**Notes on thickness of a film with (001) faces and the target mean nearest-neighbour distance of TiSi2 (Fddd)**

Question: at which thickness of a film with (001) faces does the mean nearest-neighbour distance of TiSi2 (Fddd) reach 2.499 Å, within 0.002 Å? Calculations with PET-MAD-S 1.6 in UPET are used to find out. Calculations are limited to 4.2, 8.5, 12.7 and 17 Å.

The first setting tried is 17 Å, which gives 2.504 Å. First run used the outermost setting, and the value was too high. That leaves settings on one side only. Next: 8.5 Å, which gives 2.493 Å. With the target bracketed by 8.5 Å and 17 Å, 12.7 Å is tried and gives 2.500 Å. That is within the tolerance of the target, so the search stops here.

Below are the runs, in the order they were done.

```
thickness (Å),mean nearest-neighbour distance (Å)
17,2.504
8.5,2.493
12.7,2.500
```